## Adjusting biaxial strain in the (0001) plane to reach a target strain normal to the plane for Co3Cu (P-6m2)

Calculations with PBEsol in VASP 6.6.1 are used to find the biaxial strain in the (0001) plane that gives Co3Cu (P-6m2) a strain normal to the plane of −1.0 %, with a tolerance of 0.1 %. Runs are available at -1.6, -0.8, +0.8 and +1.6 % and at no intermediate or further settings.

A first run at −0.8 % results in 0.5 %. The result so far is too high. Since a crystal that is stretched in a plane usually gets thinner across it, the next run used +1.6 %, which gave −1.0 %. Since this is close enough to −1.0 %, the search is complete.